# Strain along [001] under uniaxial stress and the transverse strain of Mn3Ge (Cu3Au type)

For Mn3Ge (Cu3Au type), the question was at which strain along [001] under uniaxial stress its transverse strain would equal 0.657 %, within 0.100 %. It was answered with PET-OMat-S calculations run in UPET. No runs were possible at settings other than -3, -1.5, +1.5 and +3 %.

The starting point was +3 %, where the value came out as -1.177 %.

At this point the result was too low. It is known that a crystal that is stretched in one direction usually shrinks across it, so the search moved to +1.5 %. This gave -0.593 %.

A straight line through the last two runs reached the target at about -1.7 %. The nearest available setting was -1.5 %, which gave 0.626 %.

That value was close enough to 0.657 %, and the search stopped there, having taken three runs.